We searched 12 crystals that contain zirconium for an effective hole mass of 0.9 mₑ (within 0.1 mₑ). The effective hole mass of each candidate was computed in turn with PBE in GPAW. The geometries used throughout were relaxed beforehand with PBEsol, a different method from the one used for the properties. For reference, the table below lists the minimum direct gap of each candidate, taken from earlier calculations.

```json
[
  {"candidate": "Zr3TiS8", "structure": "Pmm2", "minimum direct gap (eV)": 1.056},
  {"candidate": "Ba3ZrPb2O9", "structure": "P-3m1", "minimum direct gap (eV)": 1.179},
  {"candidate": "Sr2ZrSnO6", "structure": "P4/m", "minimum direct gap (eV)": 3.913},
  {"candidate": "ZrHfSiGeO8", "structure": "I-4m2", "minimum direct gap (eV)": 5.006},
  {"candidate": "ZrHfSi2O8", "structure": "I-4", "minimum direct gap (eV)": 4.562},
  {"candidate": "ZrHf2TiO8", "structure": "I-4", "minimum direct gap (eV)": 3.624},
  {"candidate": "ZrSiO4", "structure": "I4_1/amd", "minimum direct gap (eV)": 4.976},
  {"candidate": "ZrSi5N8", "structure": "Pm", "minimum direct gap (eV)": 2.760},
  {"candidate": "PbZrO3", "structure": "P4mm", "minimum direct gap (eV)": 2.634},
  {"candidate": "ZrSi2GeO8", "structure": "Pm", "minimum direct gap (eV)": 1.619},
  {"candidate": "BaZrPb2O7", "structure": "Imma", "minimum direct gap (eV)": 0.646},
  {"candidate": "Ba2ZrSnO6", "structure": "P4/mmm", "minimum direct gap (eV)": 2.655}
]
```

Among crystals that contain zirconium, a larger minimum direct gap has mostly gone together with a larger effective hole mass in earlier results. This trend guides which candidate we try next. For ZrHf2TiO8, the first candidate, we obtain 1.6 mₑ. To bring the result down, we pick a crystal with a smaller minimum direct gap, namely ZrSi2GeO8 (1.619 eV), and obtain 1.7 mₑ. ZrSi2GeO8 does not follow the rule of thumb: its result lies further from the target, so the minimum direct gap is not the whole story. The search continues. Being above the target, this calls for a candidate with a smaller minimum direct gap. BaZrPb2O7, at 0.646 eV, gives 1.0 mₑ. The result falls within the tolerance, so this is the crystal the search was after.